Calculations with PBEsol in SIESTA are made, candidate by candidate, to find which of 13 crystals that contain antimony reaches a maximum zone-centre phonon frequency without LO shift of 629.9 cm⁻¹ within 20.0 cm⁻¹. Earlier calculations give the mean nearest-neighbour distance of every candidate, as listed in the following table.

```
candidate	structure	mean nearest-neighbour distance (Å)
Ba2GaSbO6	P4/mmm	2.16
AlIn2SbP2	Imm2	2.54
In2SbP	P3m1	2.64
NaCdSb	Pnma	2.98
AlGa2Sb3	I-4m2	2.67
Li2AgSb	Heusler	2.80
BiSbO4	Cmmm	2.08
Cd3Sb2	Pn-3m	2.88
InBSb2	P3m1	2.45
AlSb	P4/mmm	3.07
GaInSb2	C222	2.89
Tl4Bi3Sb	I4/mmm	3.36
NaSb	P4/mmm	3.26
```

The choice is guided by earlier results for crystals that contain antimony, in which a larger mean nearest-neighbour distance mostly came with a lower maximum zone-centre phonon frequency without LO shift. The maximum zone-centre phonon frequency without LO shift of NaCdSb, taken first, comes out as 166.0 cm⁻¹. With the result too low, BiSbO4 is calculated next, as its mean nearest-neighbour distance of 2.08 Å is smaller. The value obtained is 666.0 cm⁻¹. The last two results, joined by a straight line, point to a mean nearest-neighbour distance of about 2.14 Å. The candidate Ba2GaSbO6, with 2.16 Å, lies closest and gives 643.5 cm⁻¹. The target of 629.9 cm⁻¹ is met, so this is the crystal that was looked for.